At which biaxial strain in the (0001) plane does the volume per atom of Al2AsP (P3m1) attain 21.63 Å³, within a tolerance of 0.06 Å³? This question is addressed by GFN1-xTB calculations in tblite. The available runs are restricted to settings of -2, -1, 0, +1 and +2 %.

An initial calculation at −2 % yields 20.87 Å³.
The value obtained so far is too low. Since stretching a crystal usually gives it more volume, the next run used 0 %, which gave 21.46 Å³.
The straight line through the preceding two runs meets the target at roughly +0.6 %. At the nearest available setting, +1 %, the result is 21.76 Å³.
Although 0 % and +1 % are neighbouring settings whose results enclose the target of 21.63 Å³, both remain outside the tolerance. The search therefore ends without a match. The closest result, 21.76 Å³, belongs to +1 %, and interpolation suggests that the target would be reached at about +0.6 %.